To find which of 12 crystals of space group P3m1 that contain sulfur has a mean nearest-neighbour distance of 2.5422 Å within 0.0070 Å, we run Stillinger-Weber calculations in LAMMPS 22 Jul 2025, one candidate at a time.

Each candidate's mean atomic mass is known in advance, as the following table shows.

```
candidate	mean atomic mass (u)
Zn5CdSe3S3	64.4
Cd3SeS2	80.1
Zn3CdTe2S2	78.5
Zn2CdSe2S	72.2
Hg4SeS3	122.2
Cd6Te3Se2S	103.9
ZnCd3Se2S2	78.1
Zn3SeS2	56.5
Hg3SeS2	124.1
ZnCdHg2S4	88.4
CdS	72.2
Zn2CdS3	56.6
```

Earlier results for crystals of space group P3m1 that contain sulfur show that those with a higher mean atomic mass mostly have a larger mean nearest-neighbour distance, which helps guide the choice here.

First up is Hg3SeS2, which gives 2.5503 Å. With the result above the target, we try Hg4SeS3, whose mean atomic mass of 122.2 u is lower. Its result is 2.5459 Å. That settles it: this is the crystal the search set out to find.